To find which of 8 crystals that contain barium reaches a formation energy of -2.94 eV/atom within 0.10 eV/atom, the candidates are calculated one by one with r2SCAN+D3(BJ) in VASP.

Listed in the following table is the mean nearest-neighbour distance of each candidate, as obtained in earlier calculations.

| candidate | mean nearest-neighbour distance (Å) |
|---|---|
| Ba3PbO4 (Amm2) | 2.5117 |
| BaSrTl4O4 (P2/m) | 2.5763 |
| Ba4Te3S (Pm-3m) | 3.4450 |
| BaAu5 (P6/mmm) | 2.8949 |
| Ba2C (R-3m) | 2.8192 |
| BaIn2AuGe (I4mm) | 2.8416 |
| BaGe2 (CdI2 type) | 2.8338 |
| BaSnF4 (P4/nmm) | 2.3199 |

As earlier results for crystals that contain barium show, those with a larger mean nearest-neighbour distance tend to have a higher formation energy, which serves as a guide in choosing candidates. For BaIn2AuGe, the first candidate, the formation energy comes out as -0.61 eV/atom. Too high a result points to a smaller mean nearest-neighbour distance, and BaSnF4, at 2.3199 Å, is calculated next, yielding -3.38 eV/atom. A straight line through the last two results puts the target at a mean nearest-neighbour distance of about 2.4028 Å. Of the candidates left, Ba3PbO4 comes nearest at 2.5117 Å, and it gives -2.51 eV/atom. Taken together, the three runs narrow the expected mean nearest-neighbour distance of the wanted crystal to the range between 2.3199 Å and 2.5117 Å, with -2.94 eV/atom as the aim. None of the candidates not yet tried lies in that range, so the search stops here. The closest value obtained was -2.51 eV/atom, for Ba3PbO4.